### Screening crystals of space group R-3m by density

Target: a density of 5.642 g/cm³, within 0.400 g/cm³. The candidates are 17 crystals of space group R-3m. We run PBE+D3(BJ) calculations in the unnamed code, one crystal after another.

The table below gives the known mean atomic mass of each candidate.

| candidate | mean atomic mass (u) |
|---|---|
| BeF | 14 |
| MoS2 | 53 |
| Ag2ClF | 68 |
| K | 39 |
| C4F | 13 |
| Hg | 201 |
| C | 12 |
| PbO2 | 80 |
| CaS2 | 35 |
| BiSb2 | 151 |
| SnBi2Te4 | 150 |
| Sn2SeO | 83 |
| CaIrN2 | 65 |
| Bi | 209 |
| SnSb2Te4 | 125 |
| InSe | 97 |
| Li | 7 |

In earlier results for crystals of space group R-3m, candidates whose mean atomic mass is higher mostly have a density that is higher. We rely on this when choosing. For BeF, the first candidate, we get 2.613 g/cm³. This is too low. So we pick a crystal with a higher mean atomic mass: CaIrN2, at 65 u. It gives 9.488 g/cm³. A linear estimate from the last two points suggests a mean atomic mass near 36 u. The closest remaining crystal is CaS2, at 35 u. The result is 2.515 g/cm³. A straight line through the last two results puts the target at a mean atomic mass of about 48 u. Of the remaining candidates, MoS2 comes nearest (53 u). It gives 5.246 g/cm³. This is the crystal the search was after. It took four runs to find it.